Problem: find the share of S replaced by Se for which the calculated lattice parameter c of WMo3S8 (Imm2) lies within 0.0100 Å of 5.5644 Å. Method: MACE-MPA-0+D3(BJ), in MACE. Only the following settings are available for runs: 0, 12.5, 50, 75 and 100 %.

The run at 12.5 % comes first and gives 5.5058 Å.

This is too low, and one run cannot tell us which way to go. A second run at 50 % gives 5.5694 Å.

The value falls within the tolerance, so no further runs are needed. In all, the search took two runs.